The goal is a density of 2.561 g/cm³, within 0.020 g/cm³, for P4S5 (P2_1/m), and the setting we vary is the pressure. All runs use rev-vdW-DF2 in VASP. Runs are only possible at the following settings: 0, 1, 2 and 3 GPa.

The search begins at 0 GPa, where the value is 2.332 g/cm³. Our current value is too low. Physics points the way here: pressure raises the density. Following that, we moved to 1 GPa and obtained 2.465 g/cm³.

The linear estimate from the last two runs is about 1.7 GPa. The closest setting we can use is 2 GPa, which yields 2.566 g/cm³. This lies within the tolerance of the target, so the search ends here, after three runs.